Calculations with rigid-ion Morse, run in LAMMPS, are used to find the strain along [001] under uniaxial stress at which ZrO2 (P2_1/c) has a density of 5.839 g/cm³ to within 0.009 g/cm³. Runs can be performed only at -4.5, -3, -1.5 and 0 %.

At 0 %, the first result is 5.781 g/cm³. Current value: too low. As stretching a crystal usually lowers its density, the search turns to -1.5 %, which returns 5.844 g/cm³.

That meets the target of 5.839 g/cm³ within the tolerance, and the search stops after two runs. An exact value of 5.839 g/cm³ would lie at roughly -1.38 %, interpolated between runs.